Among 10 point defects in crystals that contain gold, the search looks for a substitution energy of -0.47 eV, allowing 0.10 eV. Each candidate is calculated separately with PBE in GPAW.

Earlier calculations give the change in volume per atom of each candidate:

| candidate | crystal structure | defect | change in volume (%) |
|---|---|---|---|
| Al5AuW2 | P4/mmm | Li-doped, cell of 32 atoms | -1.55 |
| LuInAu2 | Heusler | Pb-doped, cell of 32 atoms | 0.91 |
| AuPtSn4 | R-3m | Bi-doped, cell of 24 atoms | 1.01 |
| Li4GaAu2Pb | R3m | Sn-doped, cell of 32 atoms | -1.06 |
| Au2P3 | C2/m | Cu-doped, cell of 30 atoms | -1.35 |
| Ta5AuS | F-43m | Te-doped, cell of 28 atoms | 3.09 |
| Li3Au | Fm-3m | Ni-doped, cell of 32 atoms | -1.42 |
| AlAuO2 | P6_3/mmc | Cd-doped, cell of 32 atoms | 3.65 |
| CuAu | P4/mmm | Ni-doped, cell of 32 atoms | -0.27 |
| Ga2InAu2 | P6_3/mmc | Cd-doped, cell of 30 atoms | -0.14 |

Earlier results for point defects in crystals that contain gold show that those with a larger change in volume per atom mostly have a higher substitution energy. This guides the choice of candidates.

First, Cd-doped Ga2InAu2 is calculated. Result: 0.17 eV. Too high. A crystal with a smaller change in volume per atom is chosen, Sn-doped Li4GaAu2Pb (-1.06 %), and gives -0.46 eV. This crystal is the one sought, and the search stops after two runs.